Solving for strain along [001] under uniaxial stress: the median optical transition energy of Ba2TaBiO6 (C2/m)

We look for the strain along [001] under uniaxial stress that brings the median optical transition energy of Ba2TaBiO6 (C2/m) to 7.986 eV within 0.006 eV, using r2SCAN (shifted to the evGW0@PBEsol gap) in VASP. The set of possible settings consists of -0.75, 0, +0.75 and +1.5 % and nothing in between.

The first run, at 0 %, gives 8.082 eV. That is too high, and one run does not show which way to go, so we try -0.75 %. It gives 8.102 eV. The direction is wrong. At +0.75 %, on the other side, we obtain 8.034 eV. Through the last two results, a straight line hits the target near +1.81 %. At +1.5 %, the nearest setting we can use, we get 7.984 eV. We accept this result, since it falls within the tolerance around the target 7.986 eV. The search ends after four runs.

The following table collects the runs in the sequence in which they are carried out.

```
strain (%)  median optical transition energy (eV)
0                                           8.082
-0.75                                       8.102
0.75                                        8.034
1.5                                         7.984
```